Target ionisation energy among films that contain gallium

This record asks which of 12 films that contain gallium has an ionisation energy of 5.19 eV, to within 0.05 eV. The ionisation energy is calculated for one candidate at a time with LDA in GPAW 26.7.0. Geometry relaxation was done separately with r2SCAN, and the resulting structures were used as they stood.

For each candidate, the band gap is already known from earlier calculations and is given here.

```
candidate	crystal structure	film	band gap (eV)
Ga5As4P(100)	Imm2	6.0 Å	0.28
AlGa4As5(010)	Cm	8.1 Å	1.05
AlGaSbAs(11-20)	R3m	4.2 Å	1.52
Al2GaN3(11-20)	P-3m1	8.7 Å	0.60
Al2GaAs2P(010)	Imm2	5.9 Å	0.50
Li3AlGa2Se3S3(010)	Cm	11.0 Å	2.02
AlGa2SbAs2(11-20)	P3m1	4.1 Å	1.47
ScAl2GaO6(10-10)	P-3m1	10.9 Å	2.41
AlGa2B3N6(010)	Cm	4.3 Å	0.58
SrAl2GaAs(11-20)	P3m1	4.2 Å	0.67
Ga3In3Sb2As4(010)	Cm	19.2 Å	0.22
Ga2InSbAs2(11-20)	P3m1	4.3 Å	1.33
```

The choice was guided by earlier results for films that contain gallium: where the band gap is larger, the ionisation energy is mostly higher as well. The first candidate is Al2GaN3(11-20), with an ionisation energy of 4.96 eV. To bring the value up, a candidate with a larger band gap is needed. SrAl2GaAs(11-20), whose band gap is 0.67 eV, gives 4.09 eV. Against expectation, SrAl2GaAs(11-20) took the result away from the target. Clearly more than band gap is involved. The search proceeds with the remaining candidates. As the result falls short of the target, the next candidate has a larger band gap. Li3AlGa2Se3S3(010) (2.02 eV) yields 5.95 eV. Taking the last two results as points on a straight line places the target at a band gap near 1.47 eV. With 1.47 eV, AlGa2SbAs2(11-20) is the nearest remaining candidate. It gives 5.44 eV. On a linear estimate the target corresponds to a band gap of about 1.20 eV. Among those left, Ga2InSbAs2(11-20) lies closest with 1.33 eV. Its result is 5.33 eV. Draw a straight line through the last two results. It reaches the target near a band gap of 1.15 eV. The closest remaining candidate is AlGa4As5(010) (1.05 eV), and it gives 5.17 eV. As this is close enough to the target of 5.19 eV, no further crystals were examined.